# Setting strain along [010] under uniaxial stress to reach a chosen minimum direct gap in Al4GaP5 (Imm2)

The minimum direct gap of Al4GaP5 (Imm2) is to be brought to 1.515 eV, within 0.004 eV, by adjusting the strain along [010] under uniaxial stress. All runs use LDA in SIESTA. Prior to these calculations, all structures were relaxed using r2SCAN. Calculations are available only at the following settings: -1, -0.5, 0, +0.5 and +1 %.

The run at 0 % returns 1.482 eV. This is too low. As a single run does not show which direction to take, a second run is made at +1 %. It gives 1.433 eV.

From the last two runs, a linear estimate puts the target at approximately −0.67 %. The nearest setting that can be used is −0.5 %, which gives 1.500 eV. A linear estimate from the last two results places the target near −0.84 %. At −1 %, the closest setting available, the value is 1.515 eV. This meets the target within the tolerance. The search concludes after four runs.